Which of 16 films with (010) faces has an electron affinity of 4.44 eV, to within 0.10 eV, is determined by calculating one candidate after another with LDA in VASP 6.6.1. The geometries were not relaxed in these calculations but had been optimized earlier with r2SCAN.

Earlier calculations provide the band gap of every candidate, as summarised in the table below.

```
candidate          crystal structure    film  band gap (eV)
TlAgTe(010)                     Pnma   9.7 Å          0.884
InAgS2(010)                   Pna2_1  12.3 Å          0.966
Y2Si2O7(010)                  P2_1/c  16.2 Å          4.055
MgV2O6(010)                     C2/m   6.9 Å          2.635
Sc4InN5(010)                    Immm   9.0 Å          0.640
Al2SiGeO7(010)                    Cm   7.8 Å          2.870
V2O5(010)                       Pmmn  17.5 Å          0.870
GeSnN2(010)                     Ima2  11.5 Å          0.642
Ge2BiSbTe5(010)                   Cm   6.1 Å          0.880
CaH2(010)                       Pnma   3.5 Å          3.275
KCSN(010)                       Pbcm  16.4 Å          3.989
RbK2Cl3(010)                    Immm   6.4 Å          4.709
Na2HfZnO4(010)                  C2/m   7.8 Å          1.549
ZnCu2GeSe2S2(010)             Pmn2_1  13.2 Å          0.584
GaIn2Sb3(010)                   Imm2  13.5 Å          0.221
Al2Ga3InSb6(010)                  Cm  13.1 Å          0.567
```

Among films with (010) faces, earlier results indicate that the electron affinity is mostly smaller where the band gap is larger. This trend was used in selecting candidates.

The search is started with Y2Si2O7(010), which gives 2.69 eV.

A crystal with a smaller band gap is required because the result lies below the target. Na2HfZnO4(010), with a band gap of 1.549 eV, is calculated next and gives 2.91 eV.

This result is too low, so a crystal with a smaller band gap is taken next: GaIn2Sb3(010), with a band gap of 0.221 eV. It gives 4.41 eV.

This crystal is thus the one sought, and no further candidates were calculated. In total, three runs were made.